# Search over strain along [100] under uniaxial stress for a chosen density of In2AgAu4Sn (Pmm2)

Question: at which strain along [100] under uniaxial stress does the density of In2AgAu4Sn (Pmm2) reach 13.15 g/cm³, within 0.01 g/cm³? Answered with PET-OMAD-S calculations in UPET. Calculations can be done at -2.25, -1.5, -0.75 and 0 % only.

At 0 % the calculation gives 13.05 g/cm³. The last result is too low, and stretching a crystal usually lowers its density. The next run therefore uses −0.75 % and gives 13.09 g/cm³. Still short of the target. Going further, to −1.5 %, gives 13.12 g/cm³. A straight line through the last two runs reaches the target at about −2.25 %. Nearest available setting: −2.25 %, giving 13.15 g/cm³. This meets the target within the tolerance, and no further runs are needed.